The question considered here is the biaxial strain in the (0001) plane at which LaNdO3 (P3m1) attains a volume per atom of 15.73 Å³, with a tolerance of 0.01 Å³. Calculations with SevenNet-0+D3(BJ), carried out in SevenNet 0.13.0, are used to answer it. Calculations are available only at -1, -0.5, 0, +0.5 and +1 %.

Starting at 0 %, the calculation gives 15.79 Å³.
Because stretching a crystal usually gives it more volume, a value that is too high points to -0.5 % as the next setting. This run gives 15.73 Å³.
This satisfies the tolerance. The search therefore ends, having required two runs in total.